Using r2SCAN+rVV10 in VASP 6.6.1, we calculate the minimum direct gap of 11 crystals of space group I-4 one by one until one reaches 5.4 eV, within 0.2 eV. Before these calculations, the structures had been relaxed with another method, PBE. Each candidate's mean atomic mass is known from the start and appears in the following table.

| candidate | mean atomic mass (u) |
|---|---|
| Ga2CdSe4 | 81.1 |
| Ga2HgTe4 | 121.5 |
| ZrHfSi2O8 | 37.8 |
| Ga2CdTe4 | 108.9 |
| NaLaW2O8 | 54.8 |
| WSnS4 | 71.8 |
| AlNO4 | 17.5 |
| LiGeBO4 | 22.1 |
| In5AsP4 | 77.3 |
| Mg2SiSnN4 | 31.4 |
| CaHfTiPbO6 | 57.0 |

Earlier data on crystals of space group I-4 show a tendency that helps here. Those with a higher mean atomic mass mostly have a smaller minimum direct gap, and the next candidate is chosen accordingly.

The first calculation, for Ga2HgTe4, gives a minimum direct gap of 1.0 eV. The value is too low. A lower mean atomic mass should help, so NaLaW2O8 (54.8 u) is next. Its result is 4.5 eV. A linear estimate through the last two results gives a mean atomic mass of about 37.6 u. Next is ZrHfSi2O8, with 37.8 u, the closest among the remaining candidates. The result is 5.0 eV. The last two points, on a straight line, reach the target at a mean atomic mass near 24.2 u. The nearest candidate still untried is LiGeBO4 (22.1 u), which gives 5.5 eV. This crystal meets the target of 5.4 eV, and the search stops after four runs.